Search over pressure for a specified mean nearest-neighbour distance of Ti3NbSi2Ge2 (Pmmm)

This entry records a search for the pressure at which Ti3NbSi2Ge2 (Pmmm) has a mean nearest-neighbour distance of 2.5759 Å, to within 0.0010 Å. All runs use PBEsol in Quantum ESPRESSO 7.5. Only the settings 0, 2.5, 5 and 7.5 GPa were available for the calculations.

The first run, at 7.5 GPa, gave 2.5666 Å. The present result is too low, and because pressure usually brings the atoms closer together, the appropriate side of the range is clear. The next run, at 2.5 GPa, returned 2.5848 Å. A straight line through the last two runs reaches the target at about 4.9 GPa. The nearest available setting, 5 GPa, gave 2.5754 Å. This result falls within the accepted tolerance around the target of 2.5759 Å. No further setting was tested.